# A crystal with a chosen band gap from among crystals of space group Amm2

We search 10 crystals of space group Amm2 for one with a band gap of 1.276 eV (to within 0.090 eV), calculating candidates one by one with PBE in the unnamed code.

From earlier calculations, the candidates have the following values of mean nearest-neighbour distance.

```
candidate   mean nearest-neighbour distance (Å)
Al2In2AsP3                               2.4563
W2Si3Ge                                  2.6267
ZrHf3CN3                                 2.2744
ZrHf3As3C                                2.4890
ZrTiPb2O6                                2.0328
Ga4Ag3                                   2.7823
NbSb2AsO10                               1.8443
TiWSi2Ge2                                2.6728
MgZnCd2S4                                2.4357
CsLaHf2O6                                2.2143
```

We are guided by a trend from earlier results for crystals of space group Amm2: a larger mean nearest-neighbour distance mostly comes with a smaller band gap.

We start with Ga4Ag3, which gives 0.000 eV.

Since the value falls short, we try ZrHf3As3C, whose mean nearest-neighbour distance is smaller at 2.4890 Å. It gives 0.000 eV.

The value is too low, and CsLaHf2O6, having a smaller mean nearest-neighbour distance of 2.2143 Å, is therefore examined. It gives 3.413 eV.

A straight line through the last two results puts the target at a mean nearest-neighbour distance of about 2.3863 Å. The closest remaining candidate is MgZnCd2S4 (2.4357 Å), which gives 1.769 eV.

The last two results point, on a straight line, to a mean nearest-neighbour distance of about 2.5021 Å. The nearest remaining crystal is Al2In2AsP3, with 2.4563 Å, giving 1.216 eV.

This crystal fits the search, and no further candidates need to be checked.